### Tuning the minimum direct gap of LaAlO3 (cubic perovskite) through the biaxial strain in the (001) plane

We look for the biaxial strain in the (001) plane that brings the minimum direct gap of LaAlO3 (cubic perovskite) to 3.77 eV (tolerance 0.02 eV), calculating with r2SCAN+rVV10 in VASP. The available settings are 0, +0.8, +1.6 and +2.4 %, and no others.

Run one is at 0 % and yields 4.11 eV. We started at the end of the range, and the result came out too high. That leaves settings on one side only. Next is +1.6 %, which gives 3.88 eV. The last two runs, joined by a straight line, point to about +2.37 %. So the next run is at +2.4 %, the nearest setting available, and it gives 3.76 eV. Close enough to the target of 3.77 eV. The search ends after three runs.